The aim is the biaxial strain in the (001) plane at which Al2S3 (Cc) has a band gap of 2.669 eV, to within 0.010 eV. Calculations use PW91 in PySCF. The calculations start from structures already relaxed with PBEsol. Only the settings -4.5, -3, -1.5 and 0 % are available for calculation, and no values in between can be run.

The first run, at 0 %, gives 2.827 eV. The opening run, at the extreme setting, gave a value above the target. That leaves settings on a single side, and -1.5 % came next, with a result of 2.746 eV.

A linear estimate puts the target at roughly -2.9 %, so the next run is at -3 %, the closest setting. It gives 2.674 eV. Since the result is within the tolerance, the search ends.

Taken together, the runs form the sequence shown in the table below, from first to last.

```
strain (%)	band gap (eV)
0	2.827
-1.5	2.746
-3	2.674
```